**On the choice of biaxial strain in the (0001) plane that gives K2CdSe2O6 (R-3m) a desired band gap**

The question here is at which biaxial strain in the (0001) plane the band gap of K2CdSe2O6 (R-3m) reaches 3.520 eV, within 0.020 eV, and calculations with PBEsol in SIESTA are used to answer it. The search is confined to the settings -1, -0.5, 0, +0.5 and +1 %, since these are the only ones at which a run can be made.

A first calculation at 0 % yields 3.670 eV.

The value is above the target, and a single run leaves open which way to go. A further run is therefore made at +0.5 %, with the result 3.594 eV.

Taking the last two results as lying on a straight line gives an estimate of about +0.99 % for the target. The closest setting available is +1 %, where the calculation gives 3.518 eV.

The value is within the tolerance, so the search stops at this point.